Searching crystals that contain gallium for a target elastic constant C44

Among 11 crystals that contain gallium, we looked for an elastic constant C44 of 47 GPa, within 3 GPa. The elastic constant C44 was computed with PBEsol in the unnamed plane-wave code for one candidate at a time.

Earlier calculations provide the formation energy for all candidates. The table lists them.

| candidate | structure | formation energy (eV/atom) |
|---|---|---|
| GaTlTe2 | I4/mcm | -0.330 |
| AlGaIn4P6 | P3m1 | -0.271 |
| Al2Ga3BN6 | P3m1 | -0.863 |
| Sc3ZnGaCdO8 | R3m | -2.623 |
| Ti2GaCu | P4/mmm | -0.319 |
| Ti2GaN | R3m | -1.320 |
| GaTlCu2S4 | I-42m | -0.435 |
| Al3GaIn2P6 | P3m1 | -0.395 |
| GaIn3Cd2O8 | R-3m | -1.543 |
| ScGaAu | P6_3mc | -0.782 |
| GaIn3As2P2 | P-4m2 | -0.220 |

Among crystals that contain gallium, a higher formation energy mostly goes with a lower elastic constant C44, according to earlier results. This trend guided the search. We began with Al2Ga3BN6, which gives 111 GPa. The value is too high. The next candidate, GaIn3As2P2, has a higher formation energy of -0.220 eV/atom and gives 41 GPa. A linear estimate places the target near a formation energy of -0.275 eV/atom. The closest remaining candidate is AlGaIn4P6, with -0.271 eV/atom, which gives 29 GPa. With AlGaIn4P6, the value moved away from the target. The formation energy is therefore not all that matters, and we continued the search. To raise the result, we chose ScGaAu, whose formation energy is lower (-0.782 eV/atom). This gives 48 GPa. It is therefore the crystal we were looking for. The search took four runs.